Which biaxial strain in the (001) plane gives GaCuTe2 (I-42d) a volume per atom of 27.97 Å³? A deviation of up to 0.04 Å³ is accepted. The volume per atom is calculated with PBE in the unnamed code. Only -1.6, -0.8, 0, +0.8 and +1.6 % are open to calculation.

The first setting tried is -0.8 %. It yields 28.05 Å³.

So far the result is too high. We know that stretching a crystal usually gives it more volume. That points to -1.6 %, which gives 27.83 Å³.

No available setting works. The results for -1.6 % and -0.8 % straddle the target of 27.97 Å³, yet neither is within the tolerance. We report -0.8 %, which gives 28.05 Å³. A linear estimate places the target at about -1.09 %.